Target: minimum optical phonon frequency of VC (WC type) at 506.4 cm⁻¹ ± 0.7 cm⁻¹. Variable: biaxial strain in the (0001) plane. Method WC, program SIESTA. Runs are available only at -2, -1, 0, +1 and +2 %.

Start at -1 %. Result: 509.4 cm⁻¹. Above target, direction unknown from one point. Second run at +1 % gives 506.5 cm⁻¹. This is within the tolerance around the target of 506.4 cm⁻¹, so the search ends here after two runs.